## Band gap of KLaSn2O6 (P4/mmm) as a function of pressure

The aim here is to find the pressure at which KLaSn2O6 (P4/mmm) has a band gap of 1.079 eV, within 0.030 eV. The band gap was calculated with WC in SIESTA. Only the settings 0, 2.5, 5, 7.5 and 10 GPa are accessible in these calculations.

At 0 GPa, the first calculation yields 0.922 eV.

Because the first run was made at an extreme setting and its value came out too low, the search can move in one direction only. With 2.5 GPa, the result is 1.099 eV.

The run at 2.5 GPa gives 1.099 eV, which is close enough to 1.079 eV. This took two runs in all.

An interpolation between the runs places the exact target of 1.079 eV at about 2.22 GPa.